**Work function screening across films that contain phosphorus**

Target: work function equal to 4.542 eV within 0.040 eV, among 11 films that contain phosphorus. Method PBE, code unnamed, one candidate per run.

Each candidate already has a calculated mean nearest-neighbour distance from earlier work. These are the values:

```json
[
  {"candidate": "NiPb3P4(100)", "crystal structure": "I-42m", "film": "14.8 Å", "mean nearest-neighbour distance (Å)": 2.3862},
  {"candidate": "AlBP2(100)", "crystal structure": "C2/m", "film": "17.7 Å", "mean nearest-neighbour distance (Å)": 2.0161},
  {"candidate": "AlIn2SbP2(100)", "crystal structure": "I4mm", "film": "5.6 Å", "mean nearest-neighbour distance (Å)": 2.5541},
  {"candidate": "HfTiSbP(11-20)", "crystal structure": "P6_3mc", "film": "3.7 Å", "mean nearest-neighbour distance (Å)": 2.5225},
  {"candidate": "TaNbP2(010)", "crystal structure": "Imm2", "film": "8.4 Å", "mean nearest-neighbour distance (Å)": 2.4736},
  {"candidate": "In2BSb2P(11-20)", "crystal structure": "P3m1", "film": "6.3 Å", "mean nearest-neighbour distance (Å)": 2.3562},
  {"candidate": "Ta3Nb3P2C4(10-10)", "crystal structure": "–", "film": "8 Å, P at the surface", "mean nearest-neighbour distance (Å)": 2.2605},
  {"candidate": "In2SbP(11-20)", "crystal structure": "R-3m", "film": "8.0 Å", "mean nearest-neighbour distance (Å)": 2.7599},
  {"candidate": "Ta2AsP(010)", "crystal structure": "Imm2", "film": "5.1 Å", "mean nearest-neighbour distance (Å)": 2.5023},
  {"candidate": "Sr2SnBiP2(110)", "crystal structure": "P4mm", "film": "9.4 Å", "mean nearest-neighbour distance (Å)": 2.6977},
  {"candidate": "Sr2Cu6P5(101)", "crystal structure": "I4/mmm", "film": "12.2 Å", "mean nearest-neighbour distance (Å)": 2.4564}
]
```

In films that contain phosphorus, the mean nearest-neighbour distance and work function have mostly moved in opposite directions in earlier results: a larger mean nearest-neighbour distance, a smaller work function. That is used to pick the next candidate.

First candidate: TaNbP2(010), with a work function of 4.732 eV. Too high. Moving to a larger mean nearest-neighbour distance, I ran AlIn2SbP2(100) (mean nearest-neighbour distance 2.5541 Å) and got 4.246 eV. A straight line through the last two results puts the target at a mean nearest-neighbour distance of about 2.5051 Å. The closest remaining candidate is Ta2AsP(010) (2.5023 Å), which gives 4.519 eV. That is close enough to 4.542 eV to be within the tolerance, so this crystal is the one sought.